This search covers 10 crystals that contain niobium. The goal is a formation energy of −0.589 eV/atom, within 0.040 eV/atom. Each candidate is calculated in turn with PET-MAD-S 1.6 in UPET.

Each candidate has a known mean atomic mass. These values are listed here.

<table>
<tr><th>candidate</th><th>structure</th><th>mean atomic mass (u)</th></tr>
<tr><td>Nb3CN2</td><td>C2/m</td><td>53.1</td></tr>
<tr><td>Ti2NbRu4Mo</td><td>Pmmm</td><td>86.1</td></tr>
<tr><td>ZrNb4N5</td><td>Immm</td><td>53.3</td></tr>
<tr><td>Nb4SiC3</td><td>P6_3/mmc</td><td>54.5</td></tr>
<tr><td>Nb4Cu3</td><td>P6/mmm</td><td>80.3</td></tr>
<tr><td>TiNbSi2</td><td>P-6m2</td><td>49.2</td></tr>
<tr><td>Nb4Si2CN</td><td>P-3m1</td><td>56.7</td></tr>
<tr><td>Nb4WSi5</td><td>R-3m</td><td>69.6</td></tr>
<tr><td>Nb2SiN</td><td>Amm2</td><td>57.0</td></tr>
<tr><td>TaNb3Bi4</td><td>Pmm2</td><td>161.9</td></tr>
</table>

The choice of candidate relies on earlier results for crystals that contain niobium. In those results, the formation energy is mostly higher where the mean atomic mass is higher.

Candidate one is ZrNb4N5. Its calculated formation energy is −1.300 eV/atom. The value falls short of the target. The search moves to a higher mean atomic mass. Nb4Cu3 has 80.3 u and gives 0.032 eV/atom. From a straight line through the last two results, the mean atomic mass should be about 67.7 u. Nb4WSi5, with 69.6 u, is the nearest one left. It gives −0.096 eV/atom. The value exceeds the target. The search moves to a lower mean atomic mass. Nb4Si2CN has 56.7 u and gives −0.705 eV/atom. The linear estimate for the mean atomic mass is about 59.2 u. Of the remaining crystals, Nb2SiN is closest, at 57.0 u. The value is −0.609 eV/atom. This crystal reaches −0.589 eV/atom within the tolerance. The search stops here.